## Crystals that contain calcium: search by density

Problem: which of 13 crystals that contain calcium has a density of 4.66 g/cm³ within 0.10 g/cm³? The density is calculated one candidate at a time with SCAN in GPAW 26.7.0. Values of mean atomic mass, already known for all candidates, are as follows.

```
candidate          structure  mean atomic mass (u)
CaZn2P2                P-3m1                    47
Ca4GeBr4               P-43m                    61
CaAl2Si2               P-3m1                    30
CaC2                  I4/mmm                    21
CaCd               CsCl type                    76
CaLiH3      cubic perovskite                    10
CaMgSe2               P4/mmm                    56
Ca2Zn2SeS3              P3m1                    48
Cs2CaZnBr6             Fm-3m                    85
Ca3ZnO4                Pm-3m                    31
CaIn               CsCl type                    77
CaCdAsI                P-6m2                    89
CaTaNO2               P4/mmm                    53
```

In earlier results for crystals that contain calcium, the density mostly rises with the mean atomic mass: a higher mean atomic mass goes with a higher density. The candidates are chosen accordingly. The first run, on CaAl2Si2, yields 2.37 g/cm³. The result falls short of the target. The next candidate has a higher mean atomic mass: CaCd (76 u), giving 4.66 g/cm³. With this result the crystal matches the target of 4.66 g/cm³ within the tolerance, and the search stops.